### Searching crystals that contain silicon for a target minimum direct gap

Here I try to find, out of 12 crystals that contain silicon, one whose minimum direct gap is 3.76 eV within 0.20 eV. Each candidate is calculated separately with HSE06 in VASP. The geometries used here had been relaxed with r2SCAN in advance. The table gives the known mean atomic mass of each candidate.

\begin{tabular}{lr}
\hline
candidate & mean atomic mass (u) \\
\hline
Ca3SiS (P3m1) & 36 \\
SnSiO4 (P312) & 35 \\
ZrSi2O6 (Immm) & 27 \\
Zr2HfSiC4 (P3m1) & 55 \\
SiGe2Sn (Cm) & 73 \\
SiSe2 (C222\_1) & 62 \\
Si2GeO6 (C2) & 25 \\
Si3N4 (P6\_3/m) & 20 \\
Si3Sn5 (Cm) & 85 \\
Zn2SiGeP4 (I-4) & 44 \\
LuAlSi2O7 (C2/c) & 34 \\
SiGe (Pmma) & 50 \\
\hline
\end{tabular}

For crystals that contain silicon, a higher mean atomic mass has mostly gone with a smaller minimum direct gap in earlier results, and this guided my choice.

Si2GeO6 comes first, and its minimum direct gap is 6.98 eV. To bring the value down, I pick Zr2HfSiC4, with a higher mean atomic mass (55 u), and get 1.98 eV. A linear estimate gives a mean atomic mass of about 44 u. The nearest remaining candidate is Zn2SiGeP4 with 44 u, and its result is 2.09 eV. To bring the value up, I pick ZrSi2O6, with a lower mean atomic mass (27 u), and get 3.67 eV. With this result, the search is complete. This is the crystal I was after.